Picking out one of the crystals of space group Imm2 by its effective electron mass

The task is to pick, from 8 crystals of space group Imm2, one with an effective electron mass of 0.346 mₑ, allowing 0.020 mₑ either way. The effective electron mass of each candidate is calculated with r2SCAN in the unnamed plane-wave code, one at a time. Before starting, it helps to look at the band gap of the candidates, which earlier calculations have already provided.

```
candidate    band gap (eV)
LuYAl2O6             5.133
SrTi2PbO6            2.568
Mg2Zn2CdSe5          1.997
SiGeSnCO8            2.831
LuYIn2O6             2.662
Ga2BP3               1.040
K4HfCO6              3.825
LuYGa2O6             4.580
```

A useful guide here comes from earlier results for crystals of space group Imm2. In these, a larger band gap is mostly found together with a larger effective electron mass, and we chose candidates accordingly.

Our first choice is K4HfCO6, with a calculated effective electron mass of 0.568 mₑ. That lies above the target, so we move to LuYIn2O6, which has a smaller band gap of 2.662 eV. The calculation gives 0.379 mₑ. From a linear estimate based on the last two results, a band gap of about 2.459 eV should reach the target. The best match left is SrTi2PbO6, at 2.568 eV, which gives 0.776 mₑ. Against the rule of thumb, SrTi2PbO6 takes us further from the target. The band gap is clearly not the whole story, but the search goes on. We need to bring the value down, so the next crystal should have a smaller band gap. We pick Ga2BP3 (1.040 eV) and get 0.336 mₑ. The calculation for Ga2BP3 gives 0.336 mₑ, which meets the target. We needed four runs in all.